The question addressed is at which pressure the lattice parameter a of K (bcc) comes to 4.3973 Å, within 0.0500 Å. It is answered with PET-OMAD-S calculations in UPET 0.3.1. No settings other than 0, 2, 4 and 6 GPa can be used for runs.

A first run is made at 0 GPa and gives 5.2046 Å. The value obtained so far is too high. Since pressure usually shortens the lattice parameters, 2 GPa was run next, and 4.6752 Å was obtained.

The direction of the last step was correct, though not sufficient. At 6 GPa, further along, 4.2608 Å is obtained. From a straight line through the two most recent results, the target is expected near 4.7 GPa. At 4 GPa, the closest available setting, 4.4260 Å is obtained. This is within the tolerance, and the search ends after four runs.